Matching a target minimum direct gap within a set of crystals that contain oxygen

Using DD-PBE0 in VASP 6.6.1, we work through 16 crystals that contain oxygen, one at a time, in search of a minimum direct gap of 6.5 eV within 0.3 eV. A relaxation with PBEsol provides the crystal structures used here. The table below lists the known mean atomic mass of every candidate.

| candidate | structure | mean atomic mass (u) |
|---|---|---|
| Ba2NiPtO6 | P3m1 | 62 |
| SiO2 | fluorite | 20 |
| SiO2 | P4_12_12 | 20 |
| SiO2 | P3_221 | 20 |
| Si3SnO8 | Cmmm | 28 |
| KTlO | C2/m | 86 |
| Sr2NiPtO6 | P-3m1 | 53 |
| Ba2TiPbO6 | Fm-3m | 63 |
| Si3GeO8 | Cmmm | 24 |
| Ba2BiSbO6 | R-3 | 70 |
| Ba2BiAsO6 | Fm-3m | 65 |
| Ba2TiSnO6 | Fm-3m | 54 |
| TiSi3O8 | Cmmm | 22 |
| Ba2HfTiO6 | Fm-3m | 60 |
| ZrSi3O8 | Cmmm | 25 |
| Ba2BiPO6 | Fm-3m | 61 |

The choice follows a trend from earlier results for crystals that contain oxygen: where the mean atomic mass is higher, the minimum direct gap is mostly smaller.

For the first candidate, Ba2BiPO6, the calculation yields 4.7 eV. The value falls short of the target, so we move to Sr2NiPtO6, whose mean atomic mass of 53 u is lower. It gives 2.6 eV. Contrary to the rule of thumb, Sr2NiPtO6 takes the result further from the target, which shows that the mean atomic mass is not all that counts. Since the result is too low, the next candidate has a lower mean atomic mass. We choose SiO2 (P4_12_12) (20 u) and obtain 10.2 eV. We continue with Si3SnO8, whose mean atomic mass is higher at 28 u, because the last result is too high. This yields 6.3 eV. The value lies within the tolerance, so this is the crystal in question and no further candidates need checking.